# Biaxial strain in the (100) plane needed for a given density in Sr2Ca2As2O (Cmm2)

Which biaxial strain in the (100) plane gives Sr2Ca2As2O (Cmm2) a density of 3.961 g/cm³, within 0.010 g/cm³? Runs with r2SCAN in VASP settle it. Calculations can be done at -2, -1, 0, +1 and +2 % and at no other setting.

First run: +1 %, result 3.910 g/cm³. The value so far is too low. Since stretching a crystal usually lowers its density, the next setting is 0 %. It gives 3.966 g/cm³. That result is close enough to 3.961 g/cm³. The search stops after two runs. Interpolation puts the exact value of 3.961 g/cm³ at about +0.09 %.